The aim is to find, among 9 films with (100) faces, one with a net spin moment per atom of 1.18 μB within 0.05 μB. Candidates are calculated one at a time with r2SCAN+rVV10 in the unnamed code. Before these calculations, the structures were relaxed with PBEsol, which is not the method used here.

For each candidate, previous calculations provide the density of states near the Fermi level, as shown below.

| candidate | crystal structure | film | DOS within 0.2 eV of the Fermi level (states/eV per atom) |
|---|---|---|---|
| FeMoSi2(100) | P2_1 | 13.9 Å | 0.58 |
| VO2(100) | P4_2/mnm | 9.1 Å | 0.32 |
| Co4Pd3(100) | – | 10 Å, Pd at the surface | 0.82 |
| Co4Pd2Pt(100) | – | 10 Å, Pt at the surface | 0.83 |
| ThFe2SiC(100) | Cmcm | 7.7 Å | 0.63 |
| LaFeSi(100) | P4/nmm | 4.0 Å | 0.46 |
| TiNbO4(100) | I-4m2 | 5.9 Å | 0.25 |
| LaMnAs(100) | P4/nmm | 8.0 Å | 0.77 |
| CaCo2P2(100) | I4/mmm | 7.6 Å | 0.48 |

The choice is guided by earlier results for films with (100) faces: in these, a higher density of states near the Fermi level mostly accompanies a larger net spin moment per atom. Starting with Co4Pd2Pt(100), the result is 1.27 μB. Since the result is too high, LaMnAs(100) is chosen next for its lower density of states near the Fermi level of 0.77 states/eV per atom. The result is 0.77 μB. From a straight line through the last two points, a density of states near the Fermi level of about 0.82 states/eV per atom is expected to meet the target. Co4Pd3(100) comes closest at 0.82 states/eV per atom and gives 1.25 μB. The search ends here without a match. On the results so far and the rule guiding the search, the sought crystal should have a density of states near the Fermi level between 0.77 states/eV per atom and 0.82 states/eV per atom, but none of the untried candidates falls in that range. The nearest result was that of Co4Pd3(100), at 1.25 μB.